Suppose we need CaHg (CsCl type) with a density of 7.77 g/cm³, within 0.01 g/cm³. Which biaxial strain in the (110) plane achieves this? Calculations with PBEsol in the unnamed code will tell. Calculations are available only at the following settings: 0, +1, +2 and +3 %.

Starting at +1 %, the calculation yields 7.66 g/cm³.
So far the result is too low. We know that stretching a crystal usually lowers its density. Following that, the next run uses 0 % and yields 7.77 g/cm³.
This is within the tolerance, so the search ends.